The aim is to find, among 12 crystals that contain tungsten, a crystal whose density of states near the Fermi level is 0.465 states/eV per atom within 0.030 states/eV per atom. We calculate one candidate after another, using LDA in GPAW 26.7.0. We took the crystal structures as relaxed beforehand with rev-vdW-DF2.

For every candidate we already know the mean atomic mass, given in the following table.

```
candidate  structure  mean atomic mass (u)
TiWTe2Se2      P-6m2                 107.5
WSnSe4         P-6m2                 103.1
NbWTe2Se2      P-6m2                 115.0
WSbI           P-6m2                 144.2
TiWTeS3         P3m1                  75.9
WMoAs2I2       P-6m2                 113.9
WMoSb2I2       P-6m2                 129.5
WSn2Se3S3       P3m1                  83.8
WMoBi2I2       P-6m2                 158.6
WSnSe4          P2/m                 103.1
ReWSe4         P-6m2                 114.3
TaWSe4         P-6m2                 113.4
```

For crystals that contain tungsten, earlier results suggest that the density of states near the Fermi level is mostly higher where the mean atomic mass is higher. We let this guide the search.

WSnSe4 (P-6m2) goes first, with a density of states near the Fermi level of 0.330 states/eV per atom. The result is below the target, so we pick a crystal with a higher mean atomic mass. WMoAs2I2, at 113.9 u, gives 0.961 states/eV per atom. A straight line through the last two results puts the target at a mean atomic mass of about 105.4 u. Of the candidates left, TiWTe2Se2 comes nearest (107.5 u), and it gives 0.453 states/eV per atom. So this is the crystal in question, and no further candidates need to be checked.